I ask at which pressure the lattice parameter a of CoNi4Cu2Pt (P3m1) reaches 2.540 Å, within 0.001 Å, and answer it with PBEsol calculations in VASP 6.6.1. I can only run calculations at the following settings: 0, 2.5, 5 and 7.5 GPa.

The first run, at 5 GPa, gives 2.531 Å. I next try 0 GPa, because the current value is too low and pressure usually shortens the lattice parameters. The run gives 2.549 Å. The linear estimate through the last two points is 2.5 GPa. Taking the nearest available setting, 2.5 GPa, I obtain 2.540 Å. With this value inside the tolerance, the search is complete after three runs.